# Finding the strain along [111] under uniaxial stress that gives RuSi (P2_13) the volume per atom we want

We now use Quantum ESPRESSO 7.5 and PBE to find out at what strain along [111] under uniaxial stress the volume per atom of RuSi (P2_13) comes to 13.26 Å³, allowing a tolerance of 0.02 Å³. Each calculation has to use one of the settings listed here: -3, -1.5, 0, +1.5 and +3 %.

The first run, at +1.5 %, gives 13.37 Å³. With the value currently too high, we can use the fact that stretching a crystal usually gives it more volume. This points us to 0 %, which gives 13.26 Å³. This lies within the tolerance, so the search is finished after two runs.